# Finding the strain along [100] under uniaxial stress that gives Ba2Al4AsP3 (P2_1) a desired volume per atom

We want to find the strain along [100] under uniaxial stress at which Ba2Al4AsP3 (P2_1) has a volume per atom of 23.912 Å³, to within 0.005 Å³, using PBE+D4 calculations in the unnamed code. Calculations are available only at the following settings: -1.5, -1, -0.5 and 0 %.

The search opens with a run at -1 %, which gives 23.848 Å³. The value so far is too low. Since stretching a crystal usually gives it more volume, the next setting to try is -0.5 %, which gives 23.880 Å³.

From a linear estimate based on the last two runs, the target should be reached near 0.00 %. The closest setting we can use is 0 %, and it yields 23.915 Å³. The result lies within the tolerance of the target value, so no further runs are needed.

The table below lists every run described above, in the order in which it was carried out.

```
strain (%),volume per atom (Å³)
-1,23.848
-0.5,23.880
0,23.915
```